## Which of the crystals of four elements meets the effective electron mass target

Goal: find which of 12 crystals of four elements has an effective electron mass of 0.084 mₑ, within 0.020 mₑ. The effective electron mass is calculated for one candidate at a time with rev-vdW-DF2 in Quantum ESPRESSO. Band gap of each candidate, from earlier calculations:

| candidate | structure | band gap (eV) |
|---|---|---|
| WMoTe2S2 | Cm | 0.84 |
| Ge4Te2SeS | Cm | 0.43 |
| SiPbSbP | R3m | 0.43 |
| Ga2B2AsN3 | Pmm2 | 1.20 |
| Al2GaBN4 | P3m1 | 1.56 |
| Mg2ZnSn3O6 | Pm | 1.41 |
| In6TeSe2S3 | Cm | 0.33 |
| CuBiNF | P3m1 | 0.49 |
| Ga4TeSe2S | Cm | 0.45 |
| AlAsPN | P3m1 | 0.62 |
| SnPbI2Br2 | Pm | 1.70 |
| PtSn2SeS5 | P3m1 | 0.49 |

In crystals of four elements, band gap is a useful guide, since earlier results mostly pair a larger band gap with a larger effective electron mass.

1. The search begins with SiPbSbP, whose effective electron mass is 0.311 mₑ.
2. That is too high, so the next candidate should have a smaller band gap: In6TeSe2S3, with 0.33 eV, which gives 0.078 mₑ.

The search ends here, with this crystal as the answer.